Which strain along [1-100] under uniaxial stress gives CuCl (wurtzite) the wanted transverse strain

Using GPAW with PBE, we vary the strain along [1-100] under uniaxial stress for CuCl (wurtzite) until its transverse strain comes to -0.784 %, within 0.080 %. We can run the calculation at -2, -1, +1 and +2 %, but not at any other setting.

We start at -1 % and obtain 0.388 %.

Setting +1 % is tried next and gives -0.392 %. The choice follows from the last result being too high, since a crystal that is stretched in one direction usually shrinks across it.

From the last two runs, a linear estimate gives +2.0 %. At +2 %, the closest available setting, the result is -0.765 %.

That meets the target of -0.784 % within the tolerance. The search ends after three runs.